## Finding the biaxial strain in the (001) plane at which TaNb3AsP3 (Cm) reaches a set density

Using PBEsol in GPAW, I search for the biaxial strain in the (001) plane that gives TaNb3AsP3 (Cm) a density of 8.08 g/cm³, with a tolerance of 0.01 g/cm³. The available settings are 0, +1, +2 and +3 %. I cannot run the calculation at any other value.

The run at 0 % comes first and gives 8.18 g/cm³.

At this point the result was too high. It is known that stretching a crystal usually lowers its density, so the next run used +2 % and gave 7.99 g/cm³.

A straight line through the last two runs reaches the target at about +1.1 %. The nearest available setting is +1 %, which gives 8.08 g/cm³.

That is within the tolerance, so the search stops here.

The table below lists every run described above, in the order I made them.

| strain (%) | density (g/cm³) |
|---|---|
| 0 | 8.18 |
| 2 | 7.99 |
| 1 | 8.08 |